The goal is to find the biaxial strain in the (001) plane that gives TiW4 (Fmmm) a volume per atom of 15.40 Å³, within 0.03 Å³. Calculations with PBEsol in VASP 6.6.1 are used for this. We were limited to runs at -1.6, -0.8, 0, +0.8 and +1.6 %.

At 0 %, the first run gives 15.70 Å³. So far the result is too high. Since stretching a crystal usually gives it more volume, the next setting should be -1.6 %. The run with -1.6 % gives 15.40 Å³. The result matches 15.40 Å³ within the tolerance. So the search stops after two runs.